**Finding the right strain along [100] under uniaxial stress for a chosen transverse strain in FeCoNi (Imm2)**

The question is simple: for which strain along [100] under uniaxial stress does the transverse strain of FeCoNi (Imm2) come to -0.30 %, within a margin of 0.06 %? Calculations with MACE-MPA-0 in MACE supply the answer. The calculations can only be run at a fixed set of settings, however: -2, -1, +1 and +2 %.

At -1 %, the starting point, the result is 0.29 %.

At this point the value is too high. It is well established that a crystal that is stretched in one direction usually shrinks across it, so +1 % is the sensible next step. It gives -0.30 %. That lies within the tolerance, and no further runs are needed.